**Finding the thickness of a film with (110) faces that gives Cs2PtBr6 (Fm-3m) a wanted electron affinity**

For Cs2PtBr6 (Fm-3m), we look for the thickness of a film with (110) faces that brings the electron affinity to 4.746 eV, within 0.020 eV. Each setting is calculated with BLYP, using VASP. Before these calculations, the structures had been relaxed with r2SCAN. Only the following settings can be run: 3.8, 7.5, 11.3 and 15 Å.

Starting at 3.8 Å, the value comes out as 4.194 eV. Next run: 11.3 Å, which gives 4.751 eV. It was chosen because the first run used a setting at one end of the range and gave too low a value, so all remaining candidates lie on one side. With this, the target 4.746 eV is met within the tolerance. The search is complete.